Here I looked for the strain along [1-100] under uniaxial stress that gives Zn5CdSe2S4 (P3m1) a volume per atom of 22.275 Å³, allowing a deviation of 0.010 Å³. All runs used PBE in VASP. One thing to be aware of is that the setting cannot be varied freely. Runs are possible at -0.8, 0, +0.8 and +1.6 % and at no other values.

At 0 %, the starting point, the result is 22.237 Å³. The current result is too low, and stretching a crystal usually gives it more volume. Putting those two together, the next setting to try was +0.8 %. It gave 22.311 Å³. Neither 0 % nor +0.8 % gives a value within the tolerance, although the target of 22.275 Å³ lies between their results and they are adjacent settings. The closest is +0.8 %, with 22.311 Å³. A linear estimate places the target at about +0.41 %.